This search looks for the strain along [001] under uniaxial stress that gives AlInAsP (Pmm2) a volume per atom of 24.102 Å³, within 0.005 Å³. Each run is a calculation with PET-OMAD-S in UPET. Runs were possible at a fixed set of values, namely -0.5, 0, +0.5 and +1 %.

A first run at 0 % returns 24.032 Å³.

So far the value is too low. Physics tells us that stretching a crystal usually gives it more volume. That points the search toward +1 %. The run there gives 24.102 Å³. That counts as a match for 24.102 Å³. The search stops after two runs.